We calculate the work function of 11 single layers with PBEsol in VASP 6.6.1, one candidate at a time, until one comes within 0.050 eV of 4.728 eV. From earlier calculations, the mean nearest-neighbour distance of every candidate is already known:

```
candidate  mean nearest-neighbour distance (Å)
NbSnSe4                                  2.611
InSbSe3                                  2.755
Hf2TeSeS2                                2.597
Ta2SiSe2                                 2.547
NbSO                                     2.205
TiMoTe4                                  2.730
CrRuCl6                                  2.327
CoPtBr4                                  2.503
Nb3SnSe8                                 2.601
Cd2TeSe                                  2.799
CuBr2                                    2.537
```

Among single layers, a larger mean nearest-neighbour distance has mostly gone with a smaller work function in earlier results, and the search uses this to choose candidates.

Our first calculation is for CrRuCl6, with a result of 5.999 eV. The result is above the target. Next is InSbSe3, whose mean nearest-neighbour distance is larger at 2.755 Å, and it comes out at 5.420 eV. That is too high, so we move to a crystal with a larger mean nearest-neighbour distance: Cd2TeSe, at 2.799 Å. It gives 4.745 eV. That matches 4.728 eV within the tolerance, so this crystal is the one, found after three runs.